Matching a required ionisation energy among films with (11-20) faces

Here the task is to find, among 8 films with (11-20) faces, a crystal with an ionisation energy of 5.631 eV, within 0.040 eV. The ionisation energy is calculated in PySCF 2.15.1 with WC, candidate by candidate. The crystal structures had been relaxed beforehand with PBEsol.

Previous calculations provide the band gap for all candidates.

| candidate | crystal structure | film | band gap (eV) |
|---|---|---|---|
| Al2AsP(11-20) | R3m | 9.9 Å | 0.77 |
| Al2SbP(11-20) | R3m | 8.2 Å | 0.84 |
| AlInAsP(11-20) | P3m1 | 4.1 Å | 1.99 |
| AlP(11-20) | wurtzite | 3.9 Å | 2.18 |
| Pb2TeS(11-20) | R-3m | 8.7 Å | 1.01 |
| GeSnTeSe(11-20) | R3m | 8.4 Å | 0.59 |
| CdPbTe2(11-20) | R-3m | 8.8 Å | 0.47 |
| Ge5Te2Se2S(11-20) | R3m | 4.0 Å | 0.79 |

Since earlier results for films with (11-20) faces mostly pair a larger band gap with a higher ionisation energy, the candidates are chosen accordingly.

The first candidate is Al2SbP(11-20), whose ionisation energy comes out as 5.240 eV. To raise the value, a crystal with a larger band gap is needed. Pb2TeS(11-20), with 1.01 eV, gives 4.629 eV. With Pb2TeS(11-20), the value moved away from the target instead of toward it. Evidently the band gap is not the only factor, and the search goes on. Since the value is too low, AlP(11-20) is chosen next for its larger band gap of 2.18 eV. It yields 6.077 eV. The last two results, joined by a straight line, point to a band gap of about 1.82 eV. The next candidate is AlInAsP(11-20), whose band gap of 1.99 eV comes closest, and it gives 5.651 eV. The result agrees with 5.631 eV within the tolerance, which identifies this crystal as the one sought.